## Searching crystals that contain selenium for a chosen Fermi velocity

This page tracks a search among 13 crystals that contain selenium. The goal is a Fermi velocity of 6.13 ×10⁵ m/s, give or take 0.20 ×10⁵ m/s. Candidates are calculated one by one with PBEsol in VASP. The table below gives the known mean atomic mass of each candidate.

| candidate | mean atomic mass (u) |
|---|---|
| HgGeTeSe (P4/mmm) | 119.95 |
| Ag2PSe (R-3m) | 81.42 |
| GeSnSeC (R3m) | 70.58 |
| GaCuSeO (R3m) | 57.06 |
| MoSe3 (ReO3 type) | 83.22 |
| MnGeTeSe (R3m) | 83.53 |
| NiSe (wurtzite) | 68.83 |
| VAgSeO (Pmm2) | 63.45 |
| CdSiSeC (P3m1) | 57.87 |
| AuBiTeSe (R3m) | 153.13 |
| PtSe (zinc blende) | 137.03 |
| CdCuSe2 (R3m) | 83.47 |
| CuSe (P4_2/mmc) | 71.26 |

The choice is guided by earlier results for crystals that contain selenium. They show that a higher mean atomic mass mostly comes with a higher Fermi velocity.

1. The first candidate is PtSe. Its Fermi velocity comes out as 6.52 ×10⁵ m/s.
2. This is too high. So we pick a crystal with a lower mean atomic mass: MnGeTeSe, at 83.53 u. It gives 3.71 ×10⁵ m/s.
3. A linear estimate from the last two points suggests a mean atomic mass near 129.60 u. The closest remaining crystal is HgGeTeSe, at 119.95 u. The result is 6.22 ×10⁵ m/s.

This crystal matches the target within the tolerance. The search is done.